The task is to find, among 9 crystals of space group R3m, a crystal whose mean nearest-neighbour distance is 2.12 Å. A deviation of 0.03 Å is allowed. The calculations use PBE in CP2K 2026.2, one crystal after another.

Each candidate comes with a known mean atomic mass, shown in the table.

| candidate | mean atomic mass (u) |
|---|---|
| GaIn4As2N3 | 72.1 |
| Cs2PtBr3Cl3 | 89.7 |
| Al2O3 | 20.4 |
| Sc2PdPtBi2 | 134.9 |
| In2SbAs | 106.6 |
| HfTi2V2N5 | 44.6 |
| In2SbP | 95.6 |
| InBSbP | 69.6 |
| V3IrO6 | 44.1 |

To choose, we look at earlier results for crystals of space group R3m. There, a larger mean nearest-neighbour distance mostly goes with a higher mean atomic mass.

Start with In2SbAs. Its mean nearest-neighbour distance is 2.74 Å. We are too high. A crystal with a lower mean atomic mass should help. HfTi2V2N5 has 44.6 u and gives 2.12 Å. This crystal meets the target of 2.12 Å. We stop after two runs.